At which share of Cd replaced by Zn does the lattice parameter a of CdSe2 (Pa-3) reach 6.420 Å, within 0.020 Å? Calculations with PBEsol in VASP 6.6.1 answer this. For this question the available settings are 0, 25, 50, 75 and 100 %, and the answer must be drawn from among them.

The first run, at 100 %, gives 6.243 Å.

The first run used a setting at one end of the available range, and its value came out too low. Only the settings on one side of it therefore remain, and the next is 50 %, which gives 6.422 Å.

The target of 6.420 Å is thus met within the tolerance, and the search ends.

An interpolation between the runs places the exact value of 6.420 Å at about 50.6 %.